Calculations with BLYP in VASP are used to determine the pressure at which LiScF4 (R-3m) reaches a mean nearest-neighbour distance of 2.102 Å, allowing a deviation of 0.004 Å. Calculations are available only at 0, 1.5, 3 and 6 GPa, so the answer can be given only in terms of these settings.

The first run, at 0 GPa, gives 2.138 Å. It is established that pressure usually brings the atoms closer together. As the value found up to this point is too high, the search continued at 3 GPa, where the calculation gave 2.116 Å.

A linear estimate based on the last two runs puts the target near 4.9 GPa. Since the closest setting available is 6 GPa, the run is made there, with a result of 2.094 Å. At this point the search stops without success. The results for 3 GPa and 6 GPa enclose the target of 2.102 Å, yet these neighbouring settings both miss the tolerance. Of the two, 6 GPa comes closest with 2.094 Å, and a linear estimate between them puts the target at approximately 4.9 GPa.

The runs described above are collected in the table below, in the order in which they were carried out.

```
pressure (GPa)  mean nearest-neighbour distance (Å)
0                                             2.138
3                                             2.116
6                                             2.094
```